Screening of films with (11-20) faces for a set density of states near the Fermi level

Among 13 films with (11-20) faces, a crystal with a density of states near the Fermi level of 3.335 states/eV per atom, within 0.070 states/eV per atom, is sought. Each density of states near the Fermi level comes from a PBEsol calculation in Quantum ESPRESSO 7.5, done one candidate after another. Each candidate's mean nearest-neighbour distance, known from earlier calculations, is given in the following table.

```
candidate         crystal structure                    film  mean nearest-neighbour distance (Å)
Si2GeC(11-20)                   R3m                   6.8 Å                                2.053
WMo3N4(11-20)                 P-6m2                   4.3 Å                                2.055
NbSi2C3(11-20)                 P3m1                   9.4 Å                                1.878
MnBi(11-20)               NiAs type                   4.2 Å                                2.717
NiSe(11-20)                     R3m                  14.8 Å                                2.326
Hf5Te2Se3(11-20)                  –  9 Å, Te at the surface                                2.698
HfWN2(11-20)                  P-6m2                   7.3 Å                                2.107
YSc(11-20)                  WC type                  13.8 Å                                3.253
WMoN2(11-20)                   P3m1                   7.3 Å                                1.976
Sc4CdPb(11-20)                P-6m2                  10.0 Å                                2.954
Y(11-20)                        hcp                   3.6 Å                                3.372
Cr2SbTe(11-20)                P-6m2                   4.0 Å                                2.662
CoCu(11-20)                 WC type                   7.4 Å                                2.363
```

Guiding the choice here is a trend from earlier results for films with (11-20) faces, in which a larger mean nearest-neighbour distance mostly comes with a higher density of states near the Fermi level. HfWN2(11-20) is the first candidate. Its density of states near the Fermi level is 0.547 states/eV per atom. Since the result is too low, Y(11-20) is chosen for its larger mean nearest-neighbour distance (3.372 Å). It gives 3.298 states/eV per atom. This is within the tolerance of the target, so this crystal is the one sought.